At which biaxial strain in the (001) plane does the maximum zone-centre phonon frequency without LO shift of In2AsP (P-4m2) reach 278.6 cm⁻¹, within 1.0 cm⁻¹? We answer this with PBE calculations in GPAW. The workflow accepts only -3, -1.5, 0, +1.5 and +3 % as settings, so the answer has to come from this list.

Our first run uses 0 % and returns 281.4 cm⁻¹.

This is too high, and one run does not show which way to go, so we try +1.5 % next. It gives 277.9 cm⁻¹.

That is close enough to the target of 278.6 cm⁻¹, and the search ends.